Target: a minimum direct gap of 1.56 eV ± 0.02 eV for GeSe (single layer). Parameter varied: biaxial strain in its plane. Method: HSE06, VASP. The crystal structures had been relaxed beforehand with PBEsol. The available settings are limited to -1.5, 0, +1.5 and +3 %, and each run uses one of these.

Run 1, at 0 %, gives 1.26 eV. This is too low. As the direction is not yet known, a second run is made at −1.5 %, giving 1.10 eV. Drawing a straight line through the two latest results puts the target near +2.8 %, so the next run is at +3 %. It gives 1.56 eV. This is within the tolerance, and the search ends.

The following table lists the runs in full, in the order in which they were done.

| strain (%) | minimum direct gap (eV) |
|---|---|
| 0 | 1.26 |
| −1.5 | 1.10 |
| 3 | 1.56 |